This section determines the biaxial strain in the (0001) plane for which GeC5 (P3m1) has a density of 4.66 g/cm³, with a tolerance of 0.01 g/cm³. The calculations were done with UPET at the PET-OMat-S level. Runs are limited to -1.2, 0, +1.2 and +2.4 %.

The first run, at 0 %, gives 4.75 g/cm³. So far the value is too high. It is known that stretching a crystal usually lowers its density. The next setting is therefore +2.4 %, which gives 4.57 g/cm³. A straight line through the last two runs reaches the target at about +1.2 %. The nearest available setting is +1.2 %, which gives 4.65 g/cm³. This is within the tolerance, and the search ends.